The maximum zone-centre phonon frequency without LO shift of NaCuSe (P4/nmm) was to be brought to 181.10 cm⁻¹, within 0.60 cm⁻¹, by choosing the biaxial strain in the (110) plane. Each run used PBE in VASP. Runs were possible only at 0, +0.8, +1.6 and +2.4 %.

A first calculation at 0 % returned 173.15 cm⁻¹. Since the opening run sat at the edge of the available settings and came out too low, only one direction was left to search. +1.6 % followed and returned 181.45 cm⁻¹. This was close enough to 181.10 cm⁻¹ to end the search. In total it took two runs.